Matching a wanted work function among films with (0001) faces

Which of 11 films with (0001) faces has a work function of 2.783 eV, within 0.050 eV? To answer this, the candidates are calculated one at a time with PBE in VASP. Earlier calculations give the mean nearest-neighbour distance for every candidate. They are listed below.

| candidate | crystal structure | film | mean nearest-neighbour distance (Å) |
|---|---|---|---|
| Mg6CdPb(0001) | – | 10 Å, Pb at the surface | 3.1181 |
| Ni(0001) | hcp | 18.4 Å | 2.4760 |
| Hf5Sn6Pb4(0001) | – | 13 Å, Pb at the surface | 2.9699 |
| Mg6CdPd(0001) | – | 10 Å, Pd at the surface | 2.9186 |
| Cu2AgAu(0001) | – | 7 Å, Cu at the surface | 2.7215 |
| Fe3Co2(0001) | R-3m | 12.3 Å | 2.3925 |
| Ti(0001) | – | 14 Å, Ti at the surface | 2.7794 |
| LiLu(0001) | – | 11 Å, Li at the surface | 3.2837 |
| Rh2S3(0001) | R-3c | 5.3 Å | 2.2365 |
| LiAg2(0001) | P-3m1 | 6.8 Å | 2.7317 |
| TcW(0001) | – | 9 Å, W at the surface | 2.6989 |

For films with (0001) faces, a larger mean nearest-neighbour distance mostly goes with a smaller work function. The search uses this as a guide.

1. The search starts with Fe3Co2(0001). It gives 4.381 eV.
2. The value is too high. So the search moves to a larger mean nearest-neighbour distance. The next candidate is Mg6CdPb(0001) (3.1181 Å), which gives 3.697 eV.
3. The result is too high. The next candidate is LiLu(0001), with a larger mean nearest-neighbour distance of 3.2837 Å. It gives 2.788 eV.

This is the crystal that was looked for. The search ends here.